We look for the thickness of a film with (110) faces at which the band gap of GaAlAs2 (I-42d) equals 0.706 eV, allowing a tolerance of 0.010 eV. The answer comes from calculations with PBEsol in GPAW. The runs were limited to 6, 10, 14 and 18 Å, and any answer has to be chosen from among these settings.

We begin at 18 Å, where the calculation gives 0.816 eV.

The search began at one boundary of the settings, where the value proved too high. Moving to the only side left, it tries 10 Å and finds 0.680 eV.

The target lies between the results at 10 Å and 18 Å, so the next run is at 14 Å, between the two. It gives 0.709 eV.

The value is within the tolerance, which completes the search after three runs.

The following table gathers the runs from the text above, kept in the order in which they were done.

| thickness (Å) | band gap (eV) |
|---|---|
| 18 | 0.816 |
| 10 | 0.680 |
| 14 | 0.709 |